This search looks among 13 crystals that contain tin for a shear modulus of 82 GPa within 3 GPa. Candidates are taken one by one, and each is calculated with MACE-MPA-0 in MACE 0.3.16.

From earlier calculations we already know the volume per atom of every candidate, as the following table shows.

| candidate | structure | volume per atom (Å³) |
|---|---|---|
| PtSiSnC | P3m1 | 16.861 |
| In2Au2SnSb | Amm2 | 25.840 |
| Mg4SnO5 | R-3m | 10.910 |
| BaSnSO6 | F-43m | 12.886 |
| Si3Ge2Sn2C3 | P3m1 | 17.141 |
| SrZr2SnO6 | Pmm2 | 15.027 |
| Ba3ZrSn2O9 | P-3m1 | 14.900 |
| Si2Sn3 | R3m | 28.770 |
| Ge3Sn | P-6m2 | 26.166 |
| Co4GeSn | P-6m2 | 12.709 |
| HfPtSn2Se8 | C2/m | 26.902 |
| FeCo2SnC | P4/mmm | 11.233 |
| MgCo6Sn6 | P6/mmm | 16.243 |

For crystals that contain tin, earlier results suggest that the shear modulus is mostly lower where the volume per atom is larger. We use this as a guide.

The search begins with Ge3Sn, for which the shear modulus is 28 GPa.

Because the last result is too low, the next choice is Ba3ZrSn2O9, a crystal with a smaller volume per atom (14.900 Å³). It gives 82 GPa.

This matches the target of 82 GPa within the tolerance, so this crystal is the one we were looking for, found after two runs.